For CdSe (zinc blende), the maximum zone-centre phonon frequency without LO shift is to be brought to 197 cm⁻¹, within 2 cm⁻¹, by varying the pressure. Calculations with PBEsol in VASP supply the values. Runs can be performed at 0, 2, 4, 6 and 8 GPa and at no other settings.

A first calculation at 0 GPa yields 168 cm⁻¹. A value too low at the extreme setting leaves settings on one side only. Of these, 4 GPa comes next. Its result is 189 cm⁻¹.

By a linear estimate from the two most recent runs, the target lies at about 5.5 GPa. At 6 GPa, the nearest available setting, the result is 198 cm⁻¹. The target was 197 cm⁻¹. This result is within the tolerance, so no further run is needed.

The table gives every run in order of execution.

```
pressure (GPa)  max. phonon at Γ, no LO shift (cm⁻¹)
0                                                168
4                                                189
6                                                198
```